The question is which of 8 crystals that contain antimony has a formation energy of −0.17 eV/atom, within 0.01 eV/atom. The formation energy is calculated for one candidate at a time with PBEsol in the unnamed plane-wave code.

The following table gives the known mean atomic mass for every candidate.

```
candidate           mean atomic mass (u)
Al2Ga2InSb5 (R3m)                  91.70
Zn3Ga3Sb2AsS3 (Cm)                 68.33
InSbTe4 (Cmmm)                    124.50
TaNbSb2 (Cm)                      129.34
GaIn2Sb3 (P3m1)                   110.77
Ga3InSb2As2 (Cm)                   89.67
In7Sb2As4P (R3m)                   98.42
AlIn5Sb3As3 (P3m1)                 99.26
```

For crystals that contain antimony, earlier results suggest that a higher mean atomic mass mostly goes with a higher formation energy, and the choice of candidates follows this.

The first candidate is AlIn5Sb3As3, and its formation energy comes out as −0.12 eV/atom. That is too high, so the next candidate should have a lower mean atomic mass: Ga3InSb2As2, with 89.67 u. It gives −0.17 eV/atom. That matches the target of −0.17 eV/atom, and the search stops after two runs.